At which biaxial strain in the (0001) plane does the mean nearest-neighbour distance of AlIn2Sb2As (P3m1) reach 2.696 Å, within 0.001 Å? This is determined by calculations with PET-OMat-S in UPET 0.3.1. No settings other than 0, +1, +2 and +3 % were considered in the calculations.

The search is started at +2 %, where 2.711 Å is obtained. The next run used +1 %, which gave 2.704 Å. This setting was chosen on the side indicated by physics, since stretching a crystal usually moves its atoms apart and the preceding value was too high. The last two runs, joined by a straight line, place the target at about −0.1 %. At 0 %, the nearest setting available, 2.696 Å is obtained. The target 2.696 Å is thereby reached within the tolerance, and no further runs were made.